Which biaxial strain in the (100) plane brings Si2Ge2Sn (Cm) to the wanted volume per atom?

At which biaxial strain in the (100) plane does the volume per atom of Si2Ge2Sn (Cm) come to 24.25 Å³, within 0.06 Å³? We run GFN1-xTB calculations in tblite 0.8.0 to find out. We restrict the search to -3, -2, -1 and 0 %, since the setup allows runs at these settings only.

We start at 0 % and get 24.64 Å³. The result so far is too high. Since stretching a crystal usually gives it more volume, the search moves to -2 %, which gives 24.07 Å³. By a linear estimate, the target lies at about -1.4 %. The run at -1 %, the nearest available setting, gives 24.35 Å³. No setting meets the tolerance. The neighbouring settings -2 % and -1 % bracket 24.25 Å³, and -1 % comes closest with 24.35 Å³. Interpolating linearly between them puts the target at about -1.4 %.